# Searching crystals that contain antimony for a target density of states near the Fermi level

Among 12 crystals that contain antimony, we look for one with a density of states near the Fermi level of 0.179 states/eV per atom within 0.020 states/eV per atom, calculating the density of states near the Fermi level with LDA in GPAW 26.7.0 for one candidate at a time. Before these calculations, the crystal structures are relaxed with r2SCAN.

The mean atomic mass of each candidate is already known and appears in the following table.

```
candidate          mean atomic mass (u)
AlB3Sb2N2 (P3m1)                  41.37
GaB2Sb3 (P3m1)                    76.10
AlIn3Sb3P (P3m1)                  95.96
AlBSbAs (R3m)                     58.62
GaBSbAs (Pmm2)                    69.30
PbSbS2 (P6_3/mmc)                 98.27
InSb (rock salt)                 118.29
Ga4Sb3P (P-43m)                   84.39
InSb (C2/m)                      118.29
Bi2SbTe2S (P-3m1)                137.83
Cu2HgSbS4 (I-42m)                 72.21
GaInSb2 (C222)                   107.02
```

Earlier results for crystals that contain antimony show that those with a higher mean atomic mass mostly have a higher density of states near the Fermi level. This guides the choice of candidates.

1. Our first calculation, for InSb (C2/m), gives a density of states near the Fermi level of 0.536 states/eV per atom.
2. We continue with Cu2HgSbS4, whose mean atomic mass is lower at 72.21 u, because the last result is too high. This yields 0.409 states/eV per atom.
3. This is too high, so we turn to a crystal with a lower mean atomic mass: AlB3Sb2N2, with 41.37 u, which gives 0.197 states/eV per atom.

The value lies within the tolerance, so this is the crystal in question and no further candidates need checking.